Determination of the strain along [001] under uniaxial stress at which BaSrTi2O6 (Fm-3m) attains a specified uniaxial stress

This entry documents a search for the strain along [001] under uniaxial stress at which BaSrTi2O6 (Fm-3m) attains a uniaxial stress of 2.648 GPa (tolerance 0.300 GPa), using PBE in Quantum ESPRESSO. The search is restricted to the computed settings, namely -1.6, -0.8, +0.8 and +1.6 %.

A first calculation at -1.6 % gives -4.218 GPa. As more stretching needs more tensile stress, and the value obtained so far was too low, the search continued with +0.8 %. The result was 1.862 GPa.

Moving further in the same direction, the next run is made at +1.6 %. It gives 3.584 GPa. The search ends without a match. Settings +0.8 % and +1.6 % are neighbours, and their results bracket 2.648 GPa, yet both fall outside the tolerance. Linear interpolation places the target at roughly +1.17 %. The nearest result is that of +0.8 %, namely 1.862 GPa.